### ZrHf (WC type): locating the biaxial strain in the (0001) plane that yields a chosen maximum zone-centre phonon frequency without LO shift

This entry records a search for the biaxial strain in the (0001) plane at which ZrHf (WC type) has a maximum zone-centre phonon frequency without LO shift of 91.51 cm⁻¹, to within 1.00 cm⁻¹. All runs use SevenNet-l3i5 in SevenNet 0.13.0. Calculations could be carried out only at the following settings: -1, 0, +1 and +2 %.

The first run, at 0 %, gave 101.94 cm⁻¹. The value exceeds the target, and one run alone does not indicate the direction. A second run at +1 % gave 110.71 cm⁻¹. A linear estimate from the last two results places the target near -1.2 %. The run at -1 %, the closest setting available, gave 90.91 cm⁻¹. The target is thus met within the tolerance, and the search concludes.